Setting the density of GaAlN2 (P3m1) by biaxial strain in the (0001) plane

The target is a density of 4.62 g/cm³ for GaAlN2 (P3m1), within 0.01 g/cm³. To find the biaxial strain in the (0001) plane that gives it, runs with PET-MAD-S 1.6 in UPET were made. Calculations can only be run at -1, 0, +1 and +2 %.

A first run at 0 % results in 4.75 g/cm³. Because stretching a crystal usually lowers its density, a value that is too high calls for a move toward +1 %. The run there gives 4.68 g/cm³.

A straight line through the last two runs reaches the target at about +1.9 %. The nearest available setting is +2 %, which gives 4.62 g/cm³. Since the result falls within the tolerance of the target, the search ends.

Listed in the following table are all runs, in the order they were made.

```
strain (%)  density (g/cm³)
0                      4.75
1                      4.68
2                      4.62
```